Selecting from crystals of space group P3m1 that contain nitrogen on the basis of density

Among 12 crystals of space group P3m1 that contain nitrogen, the aim is to find one with a density of 3.998 g/cm³, within 0.100 g/cm³, by calculating the density with PBE in VASP for one candidate after another.

For every candidate the mean atomic mass is already known, as listed below.

| candidate | mean atomic mass (u) |
|---|---|
| CdGeBiN | 102.01 |
| ScAl4BN6 | 20.64 |
| Sc3Al2InN6 | 32.31 |
| CdGeSbN | 80.20 |
| Al2GaAsN2 | 37.77 |
| GaIn2N3 | 56.90 |
| YScInN3 | 48.45 |
| Ga3AlN4 | 36.52 |
| CdGeAsN | 68.49 |
| CrFeCN | 33.46 |
| EuSnN2 | 74.67 |
| In6Sb2P3N | 86.61 |

Among crystals of space group P3m1 that contain nitrogen, a higher mean atomic mass has mostly gone with a higher density in earlier results, and this guides the search.

For CdGeBiN, the first candidate, the result is 6.984 g/cm³. With the result above the target, Ga3AlN4 is chosen for its lower mean atomic mass of 36.52 u. It gives 5.282 g/cm³. Since the result is too high, the next candidate has a lower mean atomic mass. This is ScAl4BN6, at 20.64 u, and it gives 3.255 g/cm³. Linear estimation from the last two results suggests a mean atomic mass of about 26.46 u. Nearest among those left is Sc3Al2InN6, with 32.31 u, which gives 3.980 g/cm³. The crystal thus meets the target within the tolerance, and the search ended.